The task was to find which of 14 crystals of space group Cmmm has a bulk modulus of 197.60 GPa, within 6.00 GPa. The bulk modulus was calculated for one candidate at a time with MACE-MPA-0 in MACE.

Earlier calculations had given the following values of volume per atom for the candidates.

```
candidate  volume per atom (Å³)
SnSiO4                    10.21
LuNbO4                    13.10
LiTa2AgS6                 20.70
Ta5CrC6                   10.82
ScPO4                      9.72
WMoO6                     15.61
In3CoNi2                  17.57
MnFe4Co3                  11.60
Fe9AuSn2                  13.80
TiSnS2O2                  16.05
NbCo2Mo                   13.65
WSiGe                     14.42
Co3Cu                     11.17
CaMgHfGe2                 20.89
```

Previous results for crystals of space group Cmmm had shown that a larger volume per atom was mostly accompanied by a lower bulk modulus, and the next pick was based on this.

The initial candidate, Fe9AuSn2, yielded a bulk modulus of 148.22 GPa.

Too low. The next candidate, MnFe4Co3, had a smaller volume per atom (11.60 Å³) and gave 179.00 GPa.

A straight line through the last two results put the target at a volume per atom of about 10.27 Å³. Of the remaining candidates, SnSiO4 came nearest (10.21 Å³) and gave 226.72 GPa.

A straight-line estimate through the two latest results pointed to a volume per atom near 11.06 Å³. Among the candidates left, Co3Cu (11.17 Å³) was closest. Its result was 196.67 GPa.

Co3Cu gave 196.67 GPa and met the target. The search was closed after four runs.